Which of 11 crystals that contain tin has a mean nearest-neighbour distance of 2.1812 Å, to within 0.0300 Å? We calculate the mean nearest-neighbour distance one candidate at a time with LDA in VASP. The known mean atomic mass of each candidate is given in the following table.

```
candidate	mean atomic mass (u)
BaSrZrSnO6 (F-43m)	53.1
HfSiSnC (P3m1)	84.3
Co2CuSn (Heusler)	75.0
ZrNi2Sn (P6_3/mmc)	81.8
Ca2ZrSnO6 (P4/mmm)	38.6
MgGe2SnO7 (C2)	36.4
SnC (R-3m)	65.4
Mg2Sn3SeS4 (Imm2)	61.2
InAgSn (Cm)	113.8
BaSr2Sn3O9 (P4/mmm)	54.2
ZnSnP2 (Aem2)	61.5
```

The choice is guided by a trend seen in earlier results for crystals that contain tin: a higher mean atomic mass mostly means a larger mean nearest-neighbour distance.

1. For InAgSn, the first candidate, the mean nearest-neighbour distance is 2.8115 Å.
2. Since the value is too high, we move to Co2CuSn, which has a lower mean atomic mass (75.0 u). The result is 2.5113 Å.
3. Too high, so we pick a lower mean atomic mass. For BaSr2Sn3O9, with 54.2 u, we get 2.1902 Å.

This crystal meets the target of 2.1812 Å, so the search stops after three runs.